At which strain along [1-100] under uniaxial stress does the uniaxial stress of Ta2NbN3 (P-6m2) reach 4.576 GPa, within 0.900 GPa? We answer this with PBE calculations in VASP 6.6.1. Only a fixed set of settings can be used. These are -1.6, -0.8, +0.8 and +1.6 %.

The first setting is +1.6 %. It gives 8.369 GPa. From physics we know that more stretching needs more tensile stress. The current value is too high, so we move to +0.8 %. The result is 4.215 GPa.

The value matches 4.576 GPa within the tolerance, and no further run is needed. By interpolation, the setting for exactly 4.576 GPa is about +0.870 %.